Strain along [001] under uniaxial stress needed for a given volume per atom in Co10NiPd5 (Pm)

Runs with SevenNet-0 in SevenNet are used to find the strain along [001] under uniaxial stress at which Co10NiPd5 (Pm) reaches a volume per atom of 12.50 Å³. A deviation of up to 0.01 Å³ is accepted. The settings available for runs are -1, 0, +1 and +2 %, and no others.

First run: at +2 %, the value is 12.55 Å³. The value so far is too high. We know that stretching a crystal usually gives it more volume. This points to +1 % as the next setting. It gives 12.50 Å³. This is close enough to the target of 12.50 Å³. The search is complete.